At which strain along [111] under uniaxial stress does CsHgBr3 (cubic perovskite) attain a volume per atom of 33.883 Å³ (tolerance 0.010 Å³)? This is addressed with PBEsol calculations performed in VASP. Calculations are available only at the following settings: -3, -2, -1 and 0 %.

At 0 %, the initial calculation yields 34.130 Å³.

The result so far is too high. Given that stretching a crystal usually gives it more volume, -1 % is chosen next and yields 34.045 Å³.

Taking the last two results as linear gives about -2.9 % for the target. The nearest available setting is -3 %, with 33.878 Å³.

This meets the target of 33.883 Å³ within tolerance, and the search stops.